**Volume per atom of NiPt3Si3Ge (Pm) as a function of strain along [001] under uniaxial stress**

Below, the strain along [001] under uniaxial stress is varied for NiPt3Si3Ge (Pm) until its volume per atom lies within 0.008 Å³ of 14.617 Å³. The calculations were done in VASP with PBEsol. Results can be looked up for the settings 0, +1, +2 and +3 %, but not for any intermediate setting.

At 0 %, the first run gives 14.466 Å³. Given that the value is too low and that stretching a crystal usually gives it more volume, the appropriate next setting is +1 %. It yields 14.516 Å³. A straight line through the two latest points meets the target at roughly +3.0 %, so the next run is at the nearest available setting, +3 %. It yields 14.617 Å³. With this result the target of 14.617 Å³ is met, and the search ends.